This section looks for the pressure at which the minimum direct gap of Si3N4 (P6_3/m) is 6.070 eV, within 0.005 eV. All runs use HSE06@PBE in GPAW. Relaxation of the structures had been done with PBEsol in advance. The accessible settings are limited to 0, 2.5, 5 and 7.5 GPa, and no intermediate values can be run.

The first run, at 0 GPa, gives 6.032 eV. Because the opening run used the extreme setting and fell short of the target, the remaining options all lie on one side of it. Next in line is 2.5 GPa, with a result of 6.067 eV. That result lies within the tolerance, so the search stops here after two runs.